## Finding the pressure at which TaVS5 (I4mm) reaches a given density

At what pressure does the density of TaVS5 (I4mm) reach 2.978 g/cm³, to within 0.008 g/cm³? We answer this with calculations using SevenNet-l3i5 in SevenNet. In this exercise the calculations can be carried out only at the settings 0, 1, 2 and 3 GPa, so the answer must be chosen from among these values.

A first calculation at 0 GPa yields 2.919 g/cm³. At this stage the value is too low. It is known that pressure raises the density, and so the setting 1 GPa should bring the value closer to the target. The run gives 2.978 g/cm³. This falls within the tolerance, and with it the search ends after two runs in all.